At which number of layers does the band gap of Ga2TeSe (P3m1) reach 0.38 eV, within 0.04 eV? We answer this with PBE+D3(BJ) calculations in VASP. The calculations can be run at 1, 2, 3 and 4 layers and at no other settings.

The search begins at 2 layers, with a result of 0.93 eV. The value is too high. With a single point the direction is unclear, so we try 3 layers, which gives 0.59 eV. Still short of the target, so we continue in the same direction to 4 layers and get 0.36 eV. The result lies within the tolerance, and the search ends after three runs.

All runs from this page are collected below in the order they were carried out.

| layers | band gap (eV) |
|---|---|
| 2 | 0.93 |
| 3 | 0.59 |
| 4 | 0.36 |